We have 14 crystals that contain gallium and want one whose band gap is 1.327 eV, give or take 0.100 eV. We calculate the band gap for one candidate after another with r2SCAN in VASP 6.6.1. Before these calculations, we relax the crystal structures with a different method, PBEsol. We start with what we have, the mean atomic mass of every candidate:

<table>
<tr><th>candidate</th><th>mean atomic mass (u)</th></tr>
<tr><td>Ti4Ga2CN (P-3m1)</td><td>45</td></tr>
<tr><td>Sc2AlGaCd2O8 (Pm)</td><td>39</td></tr>
<tr><td>GaInN2 (I-42d)</td><td>53</td></tr>
<tr><td>YGaN2 (P4/mmm)</td><td>47</td></tr>
<tr><td>Al3Ga4InSb8 (P1)</td><td>91</td></tr>
<tr><td>Ga2B2PN3 (P3m1)</td><td>29</td></tr>
<tr><td>Al2GaInO6 (P-3m1)</td><td>33</td></tr>
<tr><td>Ce3Ga (Cu3Au type)</td><td>123</td></tr>
<tr><td>La2ScGaO6 (Fm-3m)</td><td>49</td></tr>
<tr><td>Sc2GaN3 (Immm)</td><td>34</td></tr>
<tr><td>CsRbGa2BrCl5 (Imm2)</td><td>61</td></tr>
<tr><td>GaNi2Sb (Pmn2_1)</td><td>77</td></tr>
<tr><td>GaSbSe3 (Cc)</td><td>86</td></tr>
<tr><td>GaIn2FeTe6 (P-6m2)</td><td>112</td></tr>
</table>

Earlier results for crystals that contain gallium show that those with a higher mean atomic mass mostly have a smaller band gap. We use that to pick which candidate to try.

Our first calculation, for Sc2AlGaCd2O8, gives a band gap of 2.501 eV. Too high. We move to a higher mean atomic mass and take CsRbGa2BrCl5, whose mean atomic mass is 61 u. It gives 1.308 eV. This crystal fits 1.327 eV, and the search ends here after two runs.